The aim of this series of runs is to find the strain along [100] under uniaxial stress at which the minimum direct gap of SiGeO4 (P2_1/c) reaches 2.687 eV, within 0.006 eV. Each run is a PBE calculation in VASP 6.6.1. Runs can be carried out at -1, -0.5, 0, +0.5 and +1 % and at no other settings.

At 0 %, the starting point, the calculation yields 2.648 eV. The value is below the target. Since one run alone does not tell in which direction to go, a second one follows at +0.5 %, giving 2.622 eV. Since the previous step led away from the target, the setting is changed the other way, to −0.5 %, where the value is 2.676 eV. That step moved toward the target without reaching it. Going further in the same direction, the run at −1 % gives 2.707 eV. No setting met the tolerance. −1 % and −0.5 % are neighbouring settings whose results lie on either side of the target of 2.687 eV, but neither comes close enough. The closer of the two is −0.5 %, with 2.676 eV, and a straight line between the two results reaches the target at about −0.68 %.